To find a crystal among 12 crystals that contain cobalt with a mean nearest-neighbour distance of 2.103 Å (within 0.010 Å), I calculated candidates one at a time using PBEsol in CP2K. For all candidates, the mean atomic mass is known beforehand:

\begin{tabular}{lr}
\hline
candidate & mean atomic mass (u) \\
\hline
HfCoBi (half-Heusler) & 148.8 \\
CoPt3Si2Ge2 (P4mm) & 105.7 \\
In8CoCuPd2 (I4/mmm) & 104.5 \\
Zr3Co2WSi3 (Amm2) & 73.3 \\
Hf4CoP (P4/mcc) & 134.0 \\
CoO (rock salt) & 37.5 \\
TaCo2Ir (P4/mmm) & 122.8 \\
Co2Pd2BiSbAs2 (Pmm2) & 101.4 \\
ScCoTeSe (P3m1) & 77.6 \\
TiCoAs (half-Heusler) & 60.6 \\
CoPt (P4/mmm) & 127.0 \\
FeCo2Si6 (P-3m1) & 38.0 \\
\hline
\end{tabular}

Earlier results for crystals that contain cobalt show that those with a higher mean atomic mass mostly have a larger mean nearest-neighbour distance, which helps guide the choice.

I began with TaCo2Ir and got a mean nearest-neighbour distance of 2.607 Å.

Too high. Moving to a lower mean atomic mass, the next candidate is CoO at 37.5 u, giving 2.098 Å.

Close enough: this is the crystal that was wanted.